I look for a shear modulus of 77 GPa, within 2 GPa, among 8 crystals of space group P-4m2 that contain palladium. Each candidate is calculated separately with MACE-MPA-0 in MACE. Known formation energies of the candidates, from earlier calculations:

| candidate | formation energy (eV/atom) |
|---|---|
| Mg3Cu8Pd | -0.167 |
| Co3Pd3PtW | 0.012 |
| NiPd2RuGe2 | -0.339 |
| Ti2MnAl2FePd2 | -0.514 |
| Mn2FeNi4Pd | -0.053 |
| LiMg2In2Pd3 | -0.596 |
| Mn2Co3Pd3 | -0.039 |
| FePd3Pt4 | -0.107 |

My choice follows earlier results for crystals of space group P-4m2 that contain palladium, in which the shear modulus is mostly higher where the formation energy is higher. I start with Co3Pd3PtW. Its shear modulus comes out at 83 GPa. The result is above the target, so the next pick has a lower formation energy. That is Mn2FeNi4Pd, with -0.053 eV/atom, and it gives 78 GPa. So this is the one, and I stop here.